The aim is the pressure giving Sn (I4_1/amd) a volume per atom of 27.332 Å³, within 0.080 Å³, found by PET-OMat-S calculations in UPET. The runs are restricted to 0, 1, 2 and 3 GPa.

The first run, at 0 GPa, gives 28.477 Å³. The value so far is too high. Since pressure lowers the volume per atom, the next run uses 1 GPa, which gives 27.835 Å³. A linear estimate places the target at about 1.8 GPa. The run at the nearest setting, 2 GPa, yields 27.316 Å³. This meets the target within the tolerance and concludes the search.

A complete list of the runs, in the order made, follows.

| pressure (GPa) | volume per atom (Å³) |
|---|---|
| 0 | 28.477 |
| 1 | 27.835 |
| 2 | 27.316 |